# Target density of CaMg2S3 (P-3m1): search over share of S replaced by Te

At which share of S replaced by Te does the density of CaMg2S3 (P-3m1) reach 4.530 g/cm³, within 0.050 g/cm³? Calculations with r2SCAN in the unnamed plane-wave code answer this. Runs are possible only at the following settings: 0, 16.7, 50, 83.3 and 100 %.

Starting at 50 % gives 3.723 g/cm³.

This is too low, and one run does not show which way to go. A second run at 0 % gives 2.643 g/cm³.

Taking the last two runs as a straight line, the target falls at about 87 %. The closest setting available, 83.3 %, yields 4.378 g/cm³.

Going further, to 100 %, gives 4.612 g/cm³.

No available setting gives 4.530 g/cm³ within the tolerance. It falls between the results for 83.3 % and 100 %, and the closer of these is 100 %, with 4.612 g/cm³. Linear interpolation suggests about 94 %.